At which strain along [001] under uniaxial stress does the uniaxial stress of MnFe2Ni6Pd3 (Pm) reach -2.3 GPa, within 0.3 GPa? This is determined by calculations with PBEsol in the unnamed code. Calculations can be carried out at -1.5, -0.75, +0.75 and +1.5 % and at no other settings.

A first run at -0.75 % gives -1.6 GPa. The value so far is too high. Since more stretching needs more tensile stress, the next setting was taken on the side this indicates: -1.5 %, which gave -3.1 GPa. No available setting reaches -2.3 GPa within the tolerance. The target falls between the results at -1.5 % and -0.75 %, two neighbouring settings. Of these, -0.75 % is closer, with -1.6 GPa. A linear estimate between the two results places the target at about -1.10 %.